# Search among crystals that contain aluminium for a crystal with a set elastic constant C11

The question addressed is which of 14 crystals that contain aluminium has an elastic constant C11 of 211 GPa, within 6 GPa. The elastic constant C11 is calculated one candidate at a time with PBEsol in Quantum ESPRESSO. Below, the candidates are listed together with their formation energy, known from earlier calculations.

<table>
<tr><th>candidate</th><th>structure</th><th>formation energy (eV/atom)</th></tr>
<tr><td>Al2GaInO6</td><td>P-3m1</td><td>−2.3879</td></tr>
<tr><td>AlPd</td><td>P2_13</td><td>−0.9328</td></tr>
<tr><td>YAl2InN4</td><td>I-4</td><td>−1.0842</td></tr>
<tr><td>LaAlPbO4</td><td>I4mm</td><td>−2.6561</td></tr>
<tr><td>ScAlN2</td><td>R3m</td><td>−1.4984</td></tr>
<tr><td>Al4SeC2S</td><td>I-4</td><td>−0.4895</td></tr>
<tr><td>SrAl2</td><td>cubic Laves</td><td>−0.2807</td></tr>
<tr><td>AlBAs2</td><td>P3m1</td><td>0.0225</td></tr>
<tr><td>Al2NiCu</td><td>Heusler</td><td>−0.4466</td></tr>
<tr><td>TiAlRu2</td><td>Heusler</td><td>−0.7335</td></tr>
<tr><td>Al2BAs2P</td><td>I-4m2</td><td>−0.1908</td></tr>
<tr><td>Al2GaP2N</td><td>I-4m2</td><td>−0.6033</td></tr>
<tr><td>Al3Rh</td><td>P-6m2</td><td>−0.3864</td></tr>
<tr><td>NbAlCu2</td><td>Heusler</td><td>−0.0751</td></tr>
</table>

Earlier results for crystals that contain aluminium show that those with a higher formation energy mostly have a lower elastic constant C11. This trend is used to guide the choice of candidates.

A first calculation was made for YAl2InN4, giving 224 GPa. The last result lies above the target, which points to a crystal with a higher formation energy. AlPd, at −0.9328 eV/atom, produces 271 GPa. With AlPd, the result moved in the wrong direction, contrary to the rule of thumb. The formation energy alone is evidently not decisive, and the search was carried on. Since the result was too high, SrAl2 was chosen next for its higher formation energy of −0.2807 eV/atom. A value of 102 GPa was obtained. From a straight line through the last two points, the target is expected at a formation energy of about −0.7013 eV/atom. The run was made for TiAlRu2, whose formation energy of −0.7335 eV/atom is closest, giving 359 GPa. The linear estimate based on the last two results is a formation energy of about −0.4727 eV/atom. Since Al4SeC2S, with −0.4895 eV/atom, comes nearest among the remaining candidates, it was chosen, and 169 GPa was found. A straight line through the last two results puts the target at a formation energy of about −0.5434 eV/atom. Of the remaining candidates, Al2GaP2N comes nearest (−0.6033 eV/atom), and it gave 210 GPa. The result matches the target, 211 GPa, and this crystal is accepted. The search is completed after six runs.